Using PBEsol in Quantum ESPRESSO 7.5, I vary the pressure until the density of AlSb (zinc blende) is 4.368 g/cm³ to within 0.030 g/cm³. The settings open to me are 0, 2, 4 and 8 GPa, and nothing else.

Run 1 at 0 GPa: 4.236 g/cm³. So far the result is too low. I know that pressure raises the density, so the next setting to try was 4 GPa. It gave 4.519 g/cm³.

By a straight line through the last two results, the target lies at about 1.9 GPa. I ran the nearest setting, 2 GPa, and got 4.384 g/cm³. Good enough: the result is within tolerance, and I made three runs in total.